Adjustment of share of Rh replaced by Pt to reach a specified mean nearest-neighbour distance for Rh (fcc)

The share of Rh replaced by Pt required for the mean nearest-neighbour distance of Rh (fcc) to reach 2.69 Å, within a tolerance of 0.01 Å, is located by a series of r2SCAN runs in the unnamed code. The search was confined to the discrete settings 0, 37.5, 62.5, 75 and 100 %.

A value of 2.75 Å results from the initial calculation at 62.5 %.

This exceeds the target, and with only one run available the direction of change is unknown. A run at 75 % gives 2.76 Å.

As the value moved away from the target, the search is turned around, and the next run at 37.5 % yields 2.72 Å.

Linear estimation based on the last two runs gives a setting of about 9 %. The run at 0 %, the closest available, results in 2.69 Å.

The tolerance is therefore satisfied, and the search was completed after four runs.